We have 16 crystals of four elements and want one with an effective electron mass of 0.137 mₑ, within 0.030 mₑ. The effective electron mass is calculated for one candidate at a time, with GLLB-SC using GPAW. Before these calculations, the structures had been relaxed with another method, r2SCAN.

Each candidate's band gap has been calculated before, and the values are summarised below.

```
candidate   structure  band gap (eV)
Ba2ScNbO6      P4/mmm           2.23
CsPbIBr2       P4/mmm           2.58
BaCaMg4P4        P2/m           2.59
Sr2ZrTiO6       Fm-3m           4.84
CaMg2CdSe4         Cm           3.70
AlGaIn2P4       P-4m2           2.32
ZnCdHgTe3        Imm2           0.64
ZrSnTeS3           P2           2.41
Al2In2AsP3       Amm2           2.44
Cd2HgSeS2        Imm2           1.03
Ba2TlPCl2       P-6m2           2.00
MgPbSeS          Pmm2           1.72
Sr2HfTiO6        Amm2           4.91
YScIn2N4           Cm           2.20
MgCd2Se2S        P2_1           2.88
MgZnCd4Te6         Cm           1.71
```

The choice is guided by earlier results for crystals of four elements. In these, a larger band gap mostly comes with a larger effective electron mass.

1. The first candidate is MgPbSeS, with an effective electron mass of 0.486 mₑ.
2. Too high. Cd2HgSeS2, with a smaller band gap of 1.03 eV, comes next. It yields 0.092 mₑ.
3. As the value falls short of the target, a crystal with a larger band gap is chosen next. This is MgZnCd4Te6, at 1.71 eV, and the result is 0.108 mₑ.

For MgZnCd4Te6 we obtain 0.108 mₑ, which meets the target. In total the search needed three runs.